The task is to find, among 8 crystals of space group P-6, one whose mean nearest-neighbour distance is 2.0060 Å, within 0.0200 Å. Candidates are calculated one after another with rev-vdW-DF2 in VASP. The mean atomic masses of all candidates are available beforehand and listed here:

\begin{tabular}{lr}
\hline
candidate & mean atomic mass (u) \\
\hline
AlIn2B3N6 & 31.1 \\
AlIn2B3As6 & 61.5 \\
ZrMoN2 & 53.8 \\
TaVN2 & 65.0 \\
AlIn2B3P6 & 39.6 \\
ZrWN2 & 75.8 \\
GaIn2B3N6 & 34.7 \\
ZrCrN2 & 42.8 \\
\hline
\end{tabular}

Among crystals of space group P-6, a higher mean atomic mass has mostly gone with a larger mean nearest-neighbour distance in earlier results, and this guides which candidate we try.

For ZrMoN2, the first crystal calculated, the mean nearest-neighbour distance is 2.0985 Å.

The last value is too high. A lower mean atomic mass points to ZrCrN2, at 42.8 u, which gives 2.0134 Å.

This is the crystal we were looking for, so the search ends here.